The question is which biaxial strain in the (001) plane gives SiO2 (C222_1) an in-plane stress of −1.174 GPa, with a tolerance of 0.100 GPa. PET-OMAD-S calculations in UPET 0.3.1 settle it. Runs are restricted to -2, -1, +1 and +2 %, and the search is confined to these settings.

Starting at +2 %, the result is 1.041 GPa. It is known that more stretching needs more tensile stress. Because the current value is too high, the next run used +1 % and obtained 0.528 GPa. A linear estimate puts the target at roughly −2.3 %, so the next run is at −2 %, the closest setting. It gives −1.239 GPa. That result is within the tolerance, and the search stops after three runs.